Which of 12 crystals that contain nickel has a mean nearest-neighbour distance of 2.5786 Å, within 0.0200 Å? We answer this by calculating the mean nearest-neighbour distance with PBEsol in Quantum ESPRESSO 7.5, one candidate after the other.

The table below lists the mean atomic mass of each candidate, which is already known.

| candidate | mean atomic mass (u) |
|---|---|
| Ni3Pd (Pmmm) | 70.6 |
| V6CoNi (Pm-3) | 52.9 |
| LaNi2Pd3 (Cmmm) | 95.9 |
| MnFeNi9Pt (P3m1) | 69.5 |
| NiRu2 (CdI2 type) | 86.9 |
| Ni3Pd2Pt3 (P4mm) | 121.8 |
| Ni3Cu (R-3m) | 59.9 |
| V2MnNi (P4/mmm) | 53.9 |
| Ni2NF (P-4m2) | 37.6 |
| ScNi3B2 (P6/mmm) | 40.4 |
| Fe3Ni2 (R-3m) | 57.0 |
| BaCoNiAs2 (I-4m2) | 81.0 |

Among crystals that contain nickel, a higher mean atomic mass has mostly gone with a larger mean nearest-neighbour distance in earlier results, and the search uses this to choose the next candidate. Our first calculation, for BaCoNiAs2, gives a mean nearest-neighbour distance of 2.5278 Å. The result is below the target. We move to a crystal with a higher mean atomic mass, NiRu2 at 86.9 u, and obtain 2.5900 Å. That settles it after two runs: this crystal is the one we were looking for.